Searching crystals of space group Pm for a target volume per atom

Among 11 crystals of space group Pm, which one has a volume per atom of 22.9 Å³, within 0.5 Å³? We calculate the volume per atom one candidate at a time with PET-OMat-S in UPET.

For every candidate the mean atomic mass is already known, and here it is:

\begin{tabular}{lr}
\hline
candidate & mean atomic mass (u) \\
\hline
Ga2AsP & 61.3 \\
ZrTi2PdSi4 & 50.7 \\
TaNbV2N4 & 54.0 \\
HfSi5N8 & 30.8 \\
Si4GeSnN8 & 29.7 \\
Zr2Hf2Nb2C3N3 & 66.9 \\
Ba2Mg3ZrHfCo2 & 81.7 \\
Ti2V2PdSi3 & 48.5 \\
Cs2LiSbI5Br & 110.9 \\
Co10NiRh5 & 72.7 \\
Zn2SeS & 60.4 \\
\hline
\end{tabular}

What guides the choice is a trend in earlier results for crystals of space group Pm: where the mean atomic mass is higher, the volume per atom is mostly larger too.

Beginning with Zr2Hf2Nb2C3N3, we get a volume per atom of 11.9 Å³.

Since that is too low, Co10NiRh5, with a higher mean atomic mass of 72.7 u, is next. Result: 12.0 Å³.

The value is too low. The next choice is therefore Cs2LiSbI5Br, which has a higher mean atomic mass of 110.9 u, and its result is 46.0 Å³.

Following a straight line through the last two results lands at a mean atomic mass near 84.9 u. Ba2Mg3ZrHfCo2, at 81.7 u, is the nearest remaining match, and it gives 25.3 Å³.

If you put the results up on the board next to the rule that guided the search, they say the mean atomic mass of the crystal we are looking for ought to lie between 72.7 u and 81.7 u. When we check the candidates we have not tried yet, though, none of them lands in that range. The nearest result was 25.3 Å³, which came from Ba2Mg3ZrHfCo2.